The question is at which share of Si replaced by Ge the longitudinal speed of sound of Si2N2O (Cmc2_1) reaches 5.669 km/s, within 0.200 km/s. Calculations with SevenNet-0 in SevenNet 0.13.0 answer it. No runs can be made at settings other than 0, 25, 50, 75 and 100 %.

The search starts at 75 %. The result is 6.364 km/s.

The result lies above the target. The direction of change is not yet known. A second run follows at 25 %. It gives 8.298 km/s.

By a straight line through the last two points, the target lies near 93 %. 100 % is the nearest setting available. It yields 5.681 km/s.

This matches the target of 5.669 km/s closely enough. The search ends.